This entry records a search among 11 crystals of three elements for a longitudinal speed of sound of 4.27 km/s, within 0.20 km/s. I run SevenNet-0 in SevenNet for one candidate at a time.

Below is the volume per atom of each candidate, taken from earlier calculations.

```json
[
  {"candidate": "LiAgF2 (P4/mmm)", "volume per atom (Å³)": 13.7},
  {"candidate": "Gd3GaO6 (Cm)", "volume per atom (Å³)": 15.7},
  {"candidate": "In3Ag5O4 (C2/m)", "volume per atom (Å³)": 19.6},
  {"candidate": "Ni2CuPt12 (I4/m)", "volume per atom (Å³)": 14.9},
  {"candidate": "Ba3SiS (Pm-3m)", "volume per atom (Å³)": 40.7},
  {"candidate": "VMn2Sn (Heusler)", "volume per atom (Å³)": 13.7},
  {"candidate": "TaW2Mo (Heusler)", "volume per atom (Å³)": 16.6},
  {"candidate": "Al6Sb5As (P3m1)", "volume per atom (Å³)": 29.1},
  {"candidate": "ZrNb3O8 (P2/m)", "volume per atom (Å³)": 12.6},
  {"candidate": "ZrHfN2 (C2/m)", "volume per atom (Å³)": 12.0},
  {"candidate": "MgSiO3 (C2/m)", "volume per atom (Å³)": 10.4}
]
```

The choice is guided by earlier results for crystals of three elements, where a larger volume per atom has mostly come with a lower longitudinal speed of sound.

For ZrHfN2, the first candidate, I get 6.23 km/s.

To bring the value down I go to a larger volume per atom: In3Ag5O4 at 19.6 Å³ gives 2.93 km/s.

Going by a straight line through the last two results, the target lies near a volume per atom of 16.5 Å³. The closest remaining candidate is TaW2Mo, at 16.6 Å³, which gives 4.39 km/s.

That matches the target of 4.27 km/s, so the search ends here after three runs.